**Search for a target effective hole mass in a set of crystals of four elements**

The aim is to find, among 11 crystals of four elements, a crystal whose effective hole mass is 2.5 mₑ to within 0.1 mₑ. Candidates are calculated one after another using r2SCAN in VASP.

Previous calculations give the following band gaps for the candidates.

| candidate | structure | band gap (eV) |
|---|---|---|
| LiSn2BiO6 | R3 | 2.6 |
| AlIn5As4P2 | Pmm2 | 0.7 |
| MgZnGe2O4 | Cm | 1.4 |
| HfTi2Pb3O9 | P-3m1 | 2.5 |
| NaLiTa2O6 | R3 | 3.9 |
| SrTiAl2O6 | R32 | 2.1 |
| LiIn3P2Te2 | P-4m2 | 1.1 |
| Ag2SbPS6 | Cm | 1.1 |
| Ti2SiGeO8 | I-4m2 | 3.1 |
| Ta2Fe2BiSb | P-4m2 | 1.1 |
| Sc3Al2GaN6 | Pmm2 | 1.3 |

For crystals of four elements, previous results indicate that the effective hole mass is mostly larger where the band gap is larger. The choice of candidates is guided accordingly.

For the first candidate, SrTiAl2O6, the effective hole mass comes out as 1.3 mₑ.

Being too low, the last result points to a larger band gap. NaLiTa2O6, with 3.9 eV, is calculated next and gives 2.5 mₑ.

This is the crystal that was sought, and the search ends here.